The question is at what share of Ga replaced by Al the heat capacity at 300 K of GaP (zinc blende) equals 21.3 J/(K·mol of atoms), give or take 0.1 J/(K·mol of atoms). Each run is a PET-OMAD-S calculation in UPET 0.3.1. Calculations can be done at 0, 25, 50, 75 and 100 % and at no other setting.

The first run, at 0 %, gives 22.0 J/(K·mol of atoms).

Too high on the first run, at the edge of the range. Only one direction is left to search. With 50 %, the result is 21.4 J/(K·mol of atoms). Close enough to the target of 21.3 J/(K·mol of atoms). The search ends after two runs.